Target: volume per atom of Zn2SeS (P3m1) equal to 20.5 Å³ ± 0.1 Å³, varying the biaxial strain in the (0001) plane. Method: PET-OMat-S, run in UPET. Calculations are available only at the following settings: -4.5, -3, -1.5 and 0 %.

At 0 % the calculation yields 21.9 Å³. Present result: too high. Relevant relation: stretching a crystal usually gives it more volume. Next setting: -1.5 %. Result at -1.5 %: 21.4 Å³. A straight line through the last two runs reaches the target at about -4.2 %. The nearest available setting is -4.5 %, which gives 20.5 Å³. The tolerance is met, and no further runs are needed. The search took three runs.